For Ba2CaWS6 (I4/m), the band gap depends on the biaxial strain in the (001) plane. We look for the setting that gives 0.85 eV, within 0.01 eV, using GLLB-SC in GPAW 26.7.0. A different method, PBEsol, was used to relax the structures first. The available settings are limited to -3, -2, -1 and 0 %. Other settings cannot be computed.

A first calculation at 0 % gives 0.99 eV. The first setting tried was the outermost one available. The value it produced was too high. Only one direction is left open. The next run uses -2 % and returns 0.85 eV. That value is near enough to the target, so we stop after two runs.